For TaAlPb2O6 (P4/mmm), the biaxial strain in the (001) plane is sought at which the band gap comes to 1.516 eV within 0.008 eV. The runs use PBE in VASP. Calculations are available only at the following settings: -1, -0.5, 0, +0.5 and +1 %.

The run at 0 % comes first and gives 1.561 eV.

A second run is needed to find the direction, since the value is too high. At -1 % it gives 1.647 eV.

A linear estimate from the last two runs points to about +0.52 %. The closest setting available is +0.5 %, which gives 1.521 eV.

With this value inside the tolerance, the search is complete after three runs.